Runs with PBEsol in VASP determine at which biaxial strain in the (001) plane the volume per atom of GaAlN2 (Cm) comes to 10.793 Å³, within 0.020 Å³. Runs can be made at -2.4, -1.6, -0.8 and 0 % and at no other settings.

Starting at -2.4 %, the result is 10.576 Å³. The result so far is too low. The search continues on the side indicated by the fact that stretching a crystal usually gives it more volume, with -1.6 % giving 10.689 Å³. A straight line through the two latest results meets the target near -0.86 %, so -0.8 % is run next. It gives 10.801 Å³. This lies within the tolerance, and the search is complete.